Finding a match for a given transverse speed of sound in crystals that contain oxygen

Search among 13 crystals that contain oxygen for a transverse speed of sound of 3.16 km/s, tolerance 0.08 km/s. Method: SevenNet-l3i5 in SevenNet 0.13.0, one candidate per run.

The mean atomic mass of each candidate is already known:

| candidate | structure | mean atomic mass (u) |
|---|---|---|
| Li4AlGa3O8 | P1 | 24 |
| Ti2SnPb3O9 | P4mm | 65 |
| BaSn2PbO6 | P4/mmm | 68 |
| La2ScAlO6 | R3 | 45 |
| ZrTiNi2O6 | R3 | 35 |
| AlInCdO4 | R3m | 45 |
| BaSr2Hf3O9 | P-3m1 | 66 |
| YBiSeO2 | Cmcm | 82 |
| TaVO4 | I-4m2 | 49 |
| TiSiO4 | Cmmm | 23 |
| NbAlPb2O6 | Fm-3m | 63 |
| Gd8Se3SO8 | P-3m1 | 83 |
| Ga2CO | P3m1 | 42 |

The choice follows a trend seen in earlier results. For crystals that contain oxygen, those with a higher mean atomic mass mostly have a lower transverse speed of sound. First candidate: Ti2SnPb3O9. Its transverse speed of sound is 1.63 km/s. Too low. Next is a crystal with a lower mean atomic mass: Ga2CO, at 42 u. It gives 3.14 km/s. This crystal fits the target 3.16 km/s. The search ends here, after two runs.